At which biaxial strain in the (001) plane does the density of WMoO6 (P4/mmm) come to 5.370 g/cm³, within 0.008 g/cm³? We answer this with PET-OMat-S calculations in UPET. Runs are available at 0, +0.5, +1 and +1.5 % and at no other setting.

A first calculation at 0 % gives 5.523 g/cm³.
The value so far is too high. Since stretching a crystal usually lowers its density, the search moves to +1 %, which gives 5.418 g/cm³.
The last two runs define a straight line that hits the target at about +1.46 %. We calculate at the nearest available setting, +1.5 %, which gives 5.368 g/cm³.
The result lies within the tolerance, which ends the search after three runs.